Controlling the lattice parameter c of YGaIn2N4 (Pm) through the pressure

To determine the pressure at which YGaIn2N4 (Pm) attains a lattice parameter c of 6.1968 Å, within 0.0030 Å, a series of optB88-vdW calculations was carried out in SIESTA 5.4.2. Calculations are available only at 0, 1.5, 3 and 6 GPa, so the search is confined to these settings.

The search begins at 0 GPa, where the value is 6.2569 Å. It is known that pressure usually shortens the lattice parameters. As the result so far was too high, the search continued with 1.5 GPa, yielding 6.2397 Å. A linear estimate based on the two most recent runs places the target near 5.2 GPa, so the next calculation is made at 6 GPa, the closest available setting. It yields 6.1962 Å. This is close enough to the target of 6.1968 Å, and the search ended after three runs.